**Searching crystals that contain tin for a chosen volume per atom**

Which of 15 crystals that contain tin gives a volume per atom of 22.79 Å³? We accept results within 0.80 Å³. Calculations use PBE in VASP 6.6.1, one candidate at a time. The mean atomic mass is already known for every candidate. It is listed below.

| candidate | structure | mean atomic mass (u) |
|---|---|---|
| NbSnTe4 | P-6m2 | 120.3 |
| MnSnS4 | F-43m | 50.3 |
| GeSn2 | P6/mmm | 103.3 |
| ZnSnN2 | P-4m2 | 53.0 |
| SnPb5Se6 | P4/mmm | 135.7 |
| RuSnC2 | P6_3/mmc | 61.0 |
| W3Sn2P | P6/mmm | 136.7 |
| SnS | Cmmm | 75.4 |
| SnTe | I4mm | 123.2 |
| SnBrCl3 | P6_3/mmc | 61.0 |
| Ge3Sn2 | P4/mmm | 91.1 |
| NaSnS3 | R-3c | 47.6 |
| Ge9Sn5C6 | P1 | 66.0 |
| SnTe3 | ReO3 type | 125.4 |
| Zn3SnO3 | P6/mmm | 51.8 |

Among crystals that contain tin, a higher mean atomic mass mostly goes with a larger volume per atom. This comes from earlier results. It helps us pick the next candidate.

First up is SnBrCl3, with a volume per atom of 30.51 Å³. The result is above the target. The next candidate should have a lower mean atomic mass. We take NaSnS3, whose mean atomic mass is 47.6 u, and get 23.19 Å³. This crystal meets the target of 22.79 Å³ within the tolerance. We stop here, after two runs.